Finding the pressure that gives WC (WC type) a chosen density

We want the density of WC (WC type) at 15.75 g/cm³, within 0.02 g/cm³. Calculations with PBE in Quantum ESPRESSO tell us which pressure achieves this. We restrict the search to 0, 4, 8 and 12 GPa, since these are the only settings at which a run is possible.

A first calculation at 0 GPa gives 15.44 g/cm³.

So far the result is too low. We know that pressure raises the density. This points us to 8 GPa, and the run there gives 15.75 g/cm³.

This is within the tolerance, so the search stops here.